We look for the thickness of a film with (001) faces that brings the band gap of MgO (rock salt) to 4.24 eV within 0.01 eV, calculating with r2SCAN in VASP. The possible settings for a run are limited to 4.2, 6.3, 8.4 and 10.5 Å, so the answer has to be found among these values.

Run 1 is made at 4.2 Å. It gives 4.01 eV. The starting setting was the most extreme one available, and the value it produced was too low. It follows that the answer must lie among the settings on one side only. The next step therefore takes 6.3 Å, with the result 4.15 eV.

The value moved toward the target but did not reach it. Going further, to 10.5 Å, gives 4.30 eV. Since the results at 6.3 Å and 10.5 Å bracket the target, 8.4 Å is chosen in between and yields 4.24 eV. This value satisfies the tolerance, so the protocol stops at this point.

The table below lists all runs described above, in the order in which they were carried out.

| thickness (Å) | band gap (eV) |
|---|---|
| 4.2 | 4.01 |
| 6.3 | 4.15 |
| 10.5 | 4.30 |
| 8.4 | 4.24 |